# Tuning the volume per atom of ZrSiO4 (I4_1/amd) by strain along [110] under uniaxial stress

This entry seeks the strain along [110] under uniaxial stress at which ZrSiO4 (I4_1/amd) has a volume per atom of 10.904 Å³. A deviation of 0.007 Å³ is accepted. The runs use PET-MAD-S 1.6 in UPET. The permitted settings are -4.5, -3, -1.5 and 0 %. Runs at other settings are not possible.

The first run, at 0 %, gives 10.948 Å³.

The result up to now is too high. The relevant fact is that stretching a crystal usually gives it more volume. This points toward -3 %. At -3 % the value is 10.855 Å³.

By a linear estimate, the target lies near -1.4 %. The next run uses -1.5 %, which is nearest. It gives 10.903 Å³.

With 10.903 Å³, the run at -1.5 % lies within the tolerance. The search is complete after three runs.

The table below lists all runs in the order in which they were made.

```
strain (%)  volume per atom (Å³)
0                         10.948
-3                        10.855
-1.5                      10.903
```